This search went through 9 crystals of two elements to find one with a volume per atom of 8.9 Å³, within 0.6 Å³, with the volume per atom obtained for each candidate in turn from LDA calculations in GPAW. The following table lists the mean atomic mass, already known for each candidate.

| candidate | structure | mean atomic mass (u) |
|---|---|---|
| LiCl | rock salt | 21.2 |
| LiPd | CsCl type | 56.7 |
| AlO | CsCl type | 21.5 |
| LaTe | rock salt | 133.3 |
| AlCl | rock salt | 31.2 |
| InPd | CsCl type | 110.6 |
| TiC | rock salt | 29.9 |
| MgB2 | P6/mmm | 15.3 |
| VSe2 | CdI2 type | 69.6 |

Earlier results for crystals of two elements showed that those with a higher mean atomic mass mostly had a larger volume per atom, and this guided the choice of candidates. The first candidate was AlO, whose volume per atom came out at 10.0 Å³. Since the value was too high, the next candidate had a lower mean atomic mass. This was MgB2, with a mean atomic mass of 15.3 u, and it gave 9.2 Å³. This crystal met the requirement, and no further candidates were checked.